Which of the crystals of the Cu3Au type reaches a wanted lattice parameter a

Among 12 crystals of the Cu3Au type, I search for a lattice parameter a of 4.5454 Å within 0.0400 Å, using SevenNet-l3i5 in SevenNet for one candidate after another. The table gives the known mean atomic mass of each candidate.

| candidate | mean atomic mass (u) |
|---|---|
| TiZn3 | 61 |
| ScGa3 | 64 |
| GaFe3 | 59 |
| GaPd3 | 97 |
| YIn3 | 108 |
| MnAg3 | 95 |
| MnAu3 | 161 |
| VZn3 | 62 |
| CaSn3 | 99 |
| Sc3Tl | 85 |
| FeNi3 | 58 |
| Cu3Pd | 74 |

My choice was guided by earlier results for crystals of the Cu3Au type. In these, a higher mean atomic mass mostly comes with a larger lattice parameter a.

The first candidate is TiZn3, with a lattice parameter a of 3.9256 Å.

Since the value is below the target, I choose CaSn3, whose mean atomic mass is higher at 99 u. Its result is 4.7785 Å.

From a straight line through the last two points, the target should lie at a mean atomic mass of about 89 u. Among the remaining crystals, Sc3Tl at 85 u is closest. It gives 4.5248 Å.

It matches the target of 4.5454 Å, so the search ends with this crystal.